At what pressure does the volume per atom of NiAgAsBr (R3m) reach 18.54 Å³, to within 0.09 Å³? This question is addressed here by calculations with PBE in GPAW. The set of settings at which calculations were possible is limited to 0, 1.5, 3, 4.5 and 6 GPa.

A first run is made at 0 GPa, giving 20.29 Å³.

Given that the present result is too high, and given that pressure lowers the volume per atom, the appropriate next setting is 3 GPa. It gives 19.33 Å³.

A straight line through the last two results reaches the target at about 5.5 GPa. The nearest available setting is 6 GPa, which gives 18.58 Å³.

The result is therefore within the tolerance, and the search concludes.